**Finding the strain along [100] under uniaxial stress that gives YTaO4 (C2/m) a desired band gap**

To find out which strain along [100] under uniaxial stress gives YTaO4 (C2/m) a band gap of 3.687 eV, within 0.005 eV, we carry out a series of PBE calculations in CP2K. Calculations are available only at the following settings: -3, -2, -1 and 0 %.

The search opens with a run at 0 %, which gives 3.722 eV. Starting at the limit of the range, the first run gave too high a value. The remaining settings all lie on one side of it. Of these, -1 % comes next. Its run gives 3.696 eV. We are closer but not there yet, so the next run goes further, to -2 %. It yields 3.669 eV. Between -2 % and -1 % the result passes through 3.687 eV, but no available setting lies close enough to it. The best we can offer is -1 %, which gives 3.696 eV. If the results change linearly between the two settings, the target would be met at about -1.3 %.